We want to find the share of O replaced by S at which WO3 (ReO3 type) has a density of 4.5 g/cm³, to within 0.1 g/cm³, using r2SCAN calculations in VASP 6.6.1. Calculations are available only at the following settings: 0, 33.3, 50, 83.3 and 100 %.

The search opens with a run at 33.3 %, which gives 6.0 g/cm³. Being above the target, this result calls for a second run to find the trend. At 50 % we obtain 5.6 g/cm³. Following a straight line through the previous two results leads to about 96 %, so the next run is at 100 %. It gives 4.6 g/cm³. Since this agrees with 4.5 g/cm³ within the tolerance, the search is complete after three runs.